At which strain along [001] under uniaxial stress does the volume per atom of ZrTi5CrN7 (I4mm) reach 9.45 Å³, within 0.01 Å³? This was determined with PBEsol calculations in the unnamed code. At -3, -2, -1 and 0 %, and at no other setting, runs could be performed.

The search begins at −2 %, where the result is 9.51 Å³.

Given that stretching a crystal usually gives it more volume, and that the value so far is too high, the next setting is −3 %. It gives 9.45 Å³.

Since this is within the tolerance, no further runs are needed, and the search is complete after two runs.